**ZrTiO4 (I-4m2): minimum direct gap against strain along [001] under uniaxial stress**

Aim: find the strain along [001] under uniaxial stress at which ZrTiO4 (I-4m2) has a minimum direct gap of 3.848 eV, within 0.003 eV. Method: HSEsol, run in VASP 6.6.1. The structures had been relaxed beforehand with PBE. Runs are possible only at -3, -1.5, 0, +1.5 and +3 %.

Starting at -3 %, the value comes out at 3.841 eV. Since the first run sat at the edge of the available settings and its value was too low, the remaining settings all lie on one side. Of these, -1.5 % is tried next and gives 3.849 eV. This is close enough, and the search ends.